**Films that contain indium: picking a crystal by its ionisation energy**

Which of 10 films that contain indium has an ionisation energy of 5.7 eV, within 0.1 eV? You calculate the ionisation energy for one candidate at a time with r2SCAN in GPAW 26.7.0.

The following table shows, for each candidate, the band gap that earlier calculations report.

\begin{tabular}{lrrr}
\hline
candidate & crystal structure & film & band gap (eV) \\
\hline
YScInN3(010) & Imm2 & 9.5 Å & 1.66 \\
AlIn2Sb2As(010) & Imm2 & 19.8 Å & 0.69 \\
Al2InBi2As(010) & Cm & 6.7 Å & 0.24 \\
Sc2InN3(10-10) & P-3m1 & 11.1 Å & 0.44 \\
InCuSe2(110) & I-42d & 8.1 Å & 0.89 \\
Ga2InSbAs2(100) & Imm2 & 4.2 Å & 1.58 \\
NaInSe2(11-20) & R-3m & 9.9 Å & 1.45 \\
InP(11-20) & wurtzite & 8.3 Å & 1.85 \\
GaInSb2(11-20) & R3m & 4.5 Å & 1.29 \\
GaInAs2(11-20) & P3m1 & 4.1 Å & 2.02 \\
\hline
\end{tabular}

The choice follows a trend from earlier results for films that contain indium. Where the band gap is larger, the ionisation energy is mostly higher as well.

You start with AlIn2Sb2As(010), which gives 4.8 eV. The result lies below the target. You move to a larger band gap and pick Ga2InSbAs2(100) (1.58 eV), which yields 5.3 eV. Since the value falls short of the target, GaInAs2(11-20) comes next, with a larger band gap of 2.02 eV. It gives 5.7 eV. That matches the target of 5.7 eV, and the search ends after three runs.